**Which of the crystals with the cubic perovskite structure has the wanted electronic permittivity**

We look for a crystal among 9 crystals with the cubic perovskite structure with an electronic permittivity of 4.4. A result within 0.1 counts. Each candidate is calculated on its own with PBEsol in VASP 6.6.1. We already have the band gap for each candidate from earlier calculations. Here they are.

| candidate | band gap (eV) |
|---|---|
| SrHfO3 | 3.687 |
| LiSrH3 | 1.594 |
| CsTaO3 | 1.782 |
| BaLiH3 | 2.180 |
| RbTaO3 | 1.997 |
| KTaO3 | 2.081 |
| NaTaO3 | 2.233 |
| CsCaBr3 | 4.389 |
| LiTaO3 | 2.283 |

For crystals with the cubic perovskite structure, earlier results show that the band gap and the electronic permittivity mostly move in opposite ways. So a larger band gap points to a lower electronic permittivity. I chose candidates with this in mind. For LiSrH3, the first candidate, we get 5.0. This is too high. So we pick a crystal with a larger band gap: BaLiH3, with 2.180 eV. It gives 5.3. The result for BaLiH3 moved away from the target. This goes against the rule of thumb. So band gap is not all that counts. We continue the search. Since the result is too high, we look for a larger band gap. LiTaO3 has 2.283 eV. Its result is 5.3. That value is too high. We move to a larger band gap and take SrHfO3, whose band gap is 3.687 eV. The result is 4.4. It meets the target within the tolerance. The search needed four runs to find this crystal.